Goal: find the number of layers at which the ionisation energy of CdCl2 (P-4m2) reaches 8.19 eV, within 0.01 eV. We run r2SCAN+D3(BJ) calculations in the unnamed code. We can run the calculations only at 1, 2, 3 and 5 layers.

Starting point 5 layers. Result: 8.17 eV.

At the extreme setting tried first, the value is too low, so only one direction is open. The next run takes 3 layers and returns 8.20 eV. The value is close enough to 8.19 eV, so the search closes after two runs.